# Search over biaxial strain in its plane for a target maximum zone-centre phonon frequency without LO shift of GaInS2 (single layer)

Calculations with GPAW at the r2SCAN level are used to find the biaxial strain in its plane at which GaInS2 (single layer) has a maximum zone-centre phonon frequency without LO shift of 326.90 cm⁻¹ ± 0.70 cm⁻¹. Calculations are available only at -1, -0.5, 0, +0.5 and +1 %.

The search starts at 0 %, which gives 334.55 cm⁻¹. Too high. To find the direction, the next run is made at -1 %, giving 341.70 cm⁻¹.

Fitting a straight line to the last two results puts the target near +1.07 %. The run at +1 %, the closest available setting, gives 327.32 cm⁻¹. This value meets the target within the tolerance, and the search is finished after three runs.